**Searching crystals that contain zinc for a given band gap**

This section searches 11 crystals that contain zinc for a band gap of 0.392 eV, with a tolerance of 0.050 eV. We compute the band gap of one candidate after another with PBE in VASP. The table below lists the mean nearest-neighbour distance for every candidate, taken from earlier calculations.

```
candidate	structure	mean nearest-neighbour distance (Å)
Zn2CdSnO4	Amm2	2.07
ZrZn2	cubic Laves	2.77
ZnSiN2	R-3m	2.00
LiZnSb	P6_3mc	2.75
Zr2HfZn	Heusler	2.98
ZnCuRh4O8	F-43m	2.04
SrZnPdSn2	I-4m2	2.89
Mg5ZnHg2Se4S4	P1	2.49
Zn2CdO3	I-4m2	2.05
LiZnPt2	P4/mmm	2.60
ZnCd3Se2S2	Fmm2	2.48
```

The choice of the next candidate follows a trend seen in earlier results for crystals that contain zinc: a larger mean nearest-neighbour distance mostly comes with a smaller band gap.

1. The first candidate is Mg5ZnHg2Se4S4, and its band gap comes out as 1.372 eV.
2. Too high a value calls for a larger mean nearest-neighbour distance. With 2.98 Å, Zr2HfZn fits, and its calculation yields 0.000 eV.
3. A straight line through the last two results puts the target at a mean nearest-neighbour distance of about 2.84 Å. Among the remaining candidates, SrZnPdSn2 comes nearest (2.89 Å), and it gives 0.000 eV.
4. This result is too low, so we turn to a crystal with a smaller mean nearest-neighbour distance: LiZnSb, whose mean nearest-neighbour distance is 2.75 Å. It gives 0.396 eV.

The result meets the target of 0.392 eV, so this crystal is the one sought.